Biaxial strain in the (001) plane as a control parameter for the mean nearest-neighbour distance of Mg3Cd4Te6Se (Cm)

For Mg3Cd4Te6Se (Cm), the biaxial strain in the (001) plane required to bring the mean nearest-neighbour distance to 2.7827 Å, within 0.0020 Å, was established by a series of PET-OMat-S calculations with UPET 0.3.1. The search is limited to the values -2, -1, 0, +1 and +2 %, at which calculations can be performed.

A value of 2.7798 Å resulted from the initial run at 0 %. The value obtained so far was too low. Since stretching a crystal usually moves its atoms apart, the search moved to +1 %, which gave 2.7875 Å. The search ends without a suitable setting. The target of 2.7827 Å lies between the results for the neighbouring settings 0 % and +1 %, but neither of them is within the tolerance. The closest result, 2.7798 Å, is obtained with 0 %. Linear interpolation between the two results places the target at approximately +0.4 %.